# Target band gap among crystals of space group Imm2 that contain oxygen

The search covers 9 crystals of space group Imm2 that contain oxygen. Band gap is calculated successively with SCAN in VASP until a value within 0.100 eV of 4.912 eV is found. Structure relaxation was carried out with r2SCAN prior to the calculations reported here.

Mean atomic mass is already known for each candidate:

| candidate | mean atomic mass (u) |
|---|---|
| ScGaCu2O4 | 38.2 |
| GaInCu2O4 | 47.0 |
| Zr2SiGeO8 | 34.3 |
| LaSc3O6 | 37.0 |
| ZrNbSnPbO6 | 60.6 |
| Mg2SiH2O5 | 15.9 |
| Zn2CdO3 | 48.5 |
| AlGaCu2O4 | 36.0 |
| ZrHfTi2O8 | 41.1 |

In earlier results for crystals of space group Imm2 that contain oxygen, mean atomic mass and band gap mostly move in opposite directions: a higher mean atomic mass means a smaller band gap. This informs which candidate is tried.

1. Candidate 1: AlGaCu2O4, result 1.764 eV.
2. The value is too low. Mg2SiH2O5, whose mean atomic mass is lower at 15.9 u, is calculated next and gives 4.961 eV.

Search complete: this crystal meets 4.912 eV.